## The band gap of crystals that contain nitrogen and the search for a target value

The task here is to find, among 10 crystals that contain nitrogen, a crystal whose band gap is 1.74 eV within 0.09 eV. Each candidate is calculated in turn with BLYP in SIESTA. The geometries entering these calculations come from an earlier relaxation with PBE. The known values of the mean atomic mass for all candidates are collected in the table below.

```
candidate  structure  mean atomic mass (u)
ScGaIn3N5        R3m                 52.92
HfMoN2         P-6m2                 75.61
ScIn2BN4          Pm                 42.68
Ge3N4         P6_3/m                 39.13
B4AsPN2          R3m                 22.14
HfTi4N5         R-3m                 44.00
ScAl2BN4          Pm                 20.72
NbN        NiAs type                 53.46
Mg7SiN6         Ibam                 20.16
Si3N4           P31c                 20.04
```

To guide the choice, we rely on earlier results for crystals that contain nitrogen: in these, a higher mean atomic mass is mostly found together with a smaller band gap.

For ScIn2BN4, the first candidate, the calculation yields 1.03 eV. The result lies below the target, and we therefore turn to a crystal with a lower mean atomic mass: Ge3N4, whose mean atomic mass is 39.13 u. It gives 1.69 eV. This is close enough to the target of 1.74 eV, so this is the crystal we set out to find.